# Which biaxial strain in the (001) plane gives ScRu (CsCl type) the wanted mean nearest-neighbour distance

Goal: find the biaxial strain in the (001) plane at which the mean nearest-neighbour distance of ScRu (CsCl type) reaches 2.775 Å, within 0.001 Å. Calculations with CHGNet 0.3.0 in the chgnet package are used to answer this. Available settings for the runs: -1.5, -0.75, 0, +0.75 and +1.5 %, and no others.

At +1.5 %, the first calculation returns 2.789 Å. With the value too high and the fact that stretching a crystal usually moves its atoms apart, 0 % is the next setting to run. It yields 2.781 Å. Not far enough yet. Continuing to -1.5 % yields 2.774 Å. That is within tolerance, so the search stops here.

Every run mentioned above appears in the table below, in run order.

```
strain (%)  mean nearest-neighbour distance (Å)
1.5                                       2.789
0                                         2.781
-1.5                                      2.774
```